Adjusting the biaxial strain in the (0001) plane to set the in-plane stress of CaZn2P2 (P-3m1)

The task here is to find the biaxial strain in the (0001) plane at which the in-plane stress of CaZn2P2 (P-3m1) comes to -5.17 GPa, within 0.50 GPa. We answer it by calculation with PET-OMat-S in UPET 0.3.1. For this question the available settings are -3, -1.5, +1.5 and +3 %, and the answer must be drawn from among them.

Starting at +1.5 %, we find 2.17 GPa. The value so far is too high. Since more stretching needs more tensile stress, the next setting lies on the side that corrects this, and it is -3 %. It gives -5.43 GPa. This is close enough to the target, and no further run is needed. For completeness, interpolation between the runs gives about -2.85 % for exactly -5.17 GPa.